Searching single layers for a wanted ionisation energy

We are looking for a crystal among 12 single layers whose ionisation energy is 8.3 eV to within 0.1 eV. The ionisation energy is calculated for one candidate after another, using r2SCAN in GPAW. Before these calculations, the structures had been relaxed with another method, PBEsol.

The following table gives, for each candidate, the band gap found in earlier calculations.

```
candidate  band gap (eV)
MnPbI2Cl2            2.9
Hf2PtSnS8            1.2
ZnSnCl6              3.6
InGeSbTe4            0.3
GaCl3                4.5
TiGeO3               2.0
IrRuCl6              0.5
Sb2Te3               1.0
HfMoS4               0.0
CrBr3                2.3
SnSb2Te4             0.8
ZrHfP2I2             1.4
```

Our choice was guided by earlier results for single layers, which show that those with a larger band gap mostly also have a higher ionisation energy. The calculation for HfMoS4, the first candidate, gives 6.4 eV. That lies below the target, so we move to CrBr3, which has a larger band gap of 2.3 eV. The calculation gives 6.9 eV. We need to bring the value up, so the next crystal should have a larger band gap. We pick ZnSnCl6 (3.6 eV) and get 8.3 eV. This crystal is therefore the one we set out to find, with 8.3 eV as the target, and no further candidates needed checking.